This search asks which strain along [001] under uniaxial stress gives Li2TiNiS4 (P2/m) a maximum atomic spin moment of 0.221 μB, to within 0.005 μB. Each step is a PBEsol calculation in GPAW 26.7.0. Each candidate setting must come from this list: -2, -1, 0, +1 and +2 %.

Starting at -2 %, we get 0.541 μB. No setting lies past the first one, and that first run gives a value that is too high. The search therefore turns to the remaining side and tries -1 %, which produces 0.334 μB. A straight line through the last two runs reaches the target at about -0.5 %. The nearest available setting is 0 %, and it gives 0.268 μB.

Drawing a straight line through the two latest points puts the target near +0.7 %. At +1 %, the nearest setting we can use, the value is 0.236 μB. That step helped but fell short, and the next run goes further, to +2 %, yielding 0.210 μB. The target of 0.221 μB lies between the results for +1 % and +2 %, two neighbouring settings, yet neither result falls within the tolerance. The closer one is +2 %, with 0.210 μB. A straight line between the two results reaches the target at about +1.6 %.

The table that follows brings the runs together in the order in which we performed them.

| strain (%) | max. spin moment of an atom (μB) |
|---|---|
| -2 | 0.541 |
| -1 | 0.334 |
| 0 | 0.268 |
| 1 | 0.236 |
| 2 | 0.210 |